This section finds the biaxial strain in the (110) plane at which the strain normal to the plane of AlSb (zinc blende) comes to 0.8 %, within 0.1 %, using calculations with PBEsol in CP2K. Calculations are available only at -1.5, -0.75, +0.75 and +1.5 %.

At +1.5 %, the first calculation gives −0.9 %. So far the value is too low. It is known that a crystal that is stretched in a plane usually gets thinner across it, and this points to +0.75 % as the next setting. The calculation there gives −0.5 %. On a straight line through the last two runs, the target falls at roughly −1.69 %. The next run is therefore at −1.5 %, which gives 1.0 %. The runs at −1.5 % and +0.75 % lie on either side of the target, so −0.75 %, between them, is tried. It gives 0.5 %. The settings −1.5 % and −0.75 % are neighbours, and the target of 0.8 % lies between their results, yet neither result falls within the tolerance. The closer of the two is −1.5 %, with 1.0 %. A straight line between the two results would reach the target at about −1.20 %.